Using PBEsol in GPAW 26.7.0, candidates from 15 films that contain aluminium are calculated one after the other until one has a band gap within 0.070 eV of 0.673 eV.

Known mean nearest-neighbour distances of the candidates, taken from earlier calculations:

\begin{tabular}{lrrr}
\hline
candidate & crystal structure & film & mean nearest-neighbour distance (Å) \\
\hline
Al3CoNi2(110) & P4/mmm & 4.0 Å & 2.461 \\
Al2Au(111) & antifluorite & 10.4 Å & 2.584 \\
LiAl(110) & Fd-3m & 6.7 Å & 2.708 \\
AlN(10-10) & wurtzite & 16.2 Å & 1.862 \\
AlCdAsSe(11-20) & R3m & 8.2 Å & 2.461 \\
YAlSi(100) & Cmcm & 8.0 Å & 2.689 \\
Al2In3SbAs4(010) & Cm & 8.5 Å & 2.539 \\
Al3AsP2(11-20) & P3m1 & 7.8 Å & 2.356 \\
Na3AlP2(001) & Ibam & 4.5 Å & 2.528 \\
Al6SbAs2P3(100) & C2 & 18.0 Å & 2.406 \\
TiAl(110) & Pmmm & 4.7 Å & 2.678 \\
AlGaSbAs(11-20) & P3m1 & 8.4 Å & 2.495 \\
GaAlAs2(11-20) & R3m & 16.0 Å & 2.451 \\
MnAlGe(100) & – & 8 Å, Mn at the surface & 2.479 \\
Al2CuRh(110) & P4/mmm & 4.2 Å & 2.551 \\
\hline
\end{tabular}

Within films that contain aluminium, earlier results mostly pair a larger mean nearest-neighbour distance with a smaller band gap. The selection follows this.

A first calculation on MnAlGe(100) returns 0.000 eV.

Below target, so the next pick is Al3AsP2(11-20), whose mean nearest-neighbour distance, 2.356 Å, is smaller. Result: 1.181 eV.

The linear estimate from the last two results is a mean nearest-neighbour distance of about 2.409 Å. Of the crystals left, Al6SbAs2P3(100), at 2.406 Å, is nearest, and it gives 0.718 eV.

Close enough to 0.673 eV. This crystal is the one, found after three runs.